Aim of this experiment: find, among 13 crystals of four elements, one with a Young's modulus of 106 GPa (tolerance 20 GPa). Method: PET-OMAD-S in UPET, one candidate after the other. We begin from values obtained in earlier calculations. The volume per atom of each candidate is shown below.

| candidate | structure | volume per atom (Å³) |
|---|---|---|
| Ta3Mo3CN5 | P2 | 10.3 |
| MgCd5Se3S3 | P3m1 | 26.1 |
| Cu4BiSb3S8 | Pm | 20.3 |
| ZrTi2WN2 | Amm2 | 12.8 |
| ZrTi2TaSi4 | Cmmm | 15.4 |
| Al3In2Sb2P3 | Cm | 25.6 |
| TiWCN | R3m | 9.9 |
| InTlTeS4 | I-4 | 26.0 |
| ZrMoCN | P4/mmm | 11.0 |
| Mg2Hg2SeS3 | P3m1 | 24.8 |
| HfNiRuSi2 | I-4m2 | 14.1 |
| Li2ZnCdAs2 | P-4m2 | 18.5 |
| Li4CuAg3S4 | I-42m | 16.4 |

For crystals of four elements, earlier results indicate that the Young's modulus is mostly lower when the volume per atom is larger. The next candidate is chosen with this in mind.

We start with Cu4BiSb3S8 and obtain a Young's modulus of 70 GPa. The value falls short of the target. A candidate with a smaller volume per atom is Li2ZnCdAs2 (18.5 Å³), and its result is 86 GPa. This value matches the target of 106 GPa, so the crystal is the one sought, and we stop here.